# Screening crystals of space group I4_1/amd by formation energy

Which crystal, of 8 crystals of space group I4_1/amd, reaches a formation energy of −2.242 eV/atom, within 0.100 eV/atom? Candidates are calculated singly with PBE+U in VASP 6.6.1.

The table lists the known mean atomic mass for each candidate.

| candidate | mean atomic mass (u) |
|---|---|
| EuCo9Si2 | 61.5 |
| PrVO4 | 42.6 |
| Fe2Sb2O7 | 42.5 |
| MgMnO2 | 27.8 |
| EuCo9Ge2 | 69.0 |
| EuZn3Sn8 | 108.1 |
| V2AsO5 | 32.1 |
| Cd2Co2OF6 | 43.0 |

Among crystals of space group I4_1/amd, a higher mean atomic mass has mostly gone with a higher formation energy in earlier results. The choice follows this trend.

For PrVO4, the first candidate, the formation energy comes out as −3.171 eV/atom.

Below the target. EuCo9Si2 has a higher mean atomic mass, 61.5 u, and gives −0.193 eV/atom.

Linear estimate: a mean atomic mass of about 48.5 u. Nearest remaining candidate: Cd2Co2OF6, at 43.0 u. Result: −2.233 eV/atom.

The result lies within the tolerance, so this is the crystal being sought.